We want to know at which share of Sn replaced by Si the band gap of SnO2 (rutile) comes to 3.4 eV, allowing a deviation of 0.2 eV. Calculations with PBE in GPAW give the answer. Note the two steps: the structures were relaxed with PBEsol, and the properties were calculated afterwards with a different method. The runs can only be made at the following settings: 0, 25, 50, 75 and 100 %.

We start at 50 %. This gives 2.2 eV.
The result lies too low. One point alone does not show the trend, so we add a run at 100 %, which yields 5.1 eV.
If we draw a straight line through the last two results, it meets the target at roughly 71 %. We use the closest setting, 75 %, and obtain 3.3 eV.
That is close enough to 3.4 eV, and no further runs are needed.